## Finding the biaxial strain in the (0001) plane that gives Zr2Ti3N5 (R-3m) a chosen in-plane stress

We look for the biaxial strain in the (0001) plane at which the in-plane stress of Zr2Ti3N5 (R-3m) reaches 4.5 GPa, within 0.5 GPa, using AM05 in SIESTA 5.4.2. Any run has to use one of -1, -0.5, +0.5 and +1 %.

The first run, at −0.5 %, gives −2.4 GPa. So far the result is too low. Given that more stretching needs more tensile stress, +0.5 % is the natural next step, and it gives 2.4 GPa. Linearly, the last two runs point to about +0.94 %. Running at +1 %, the nearest available, yields 4.7 GPa. This lies within the tolerance of the target, so the search ends after three runs.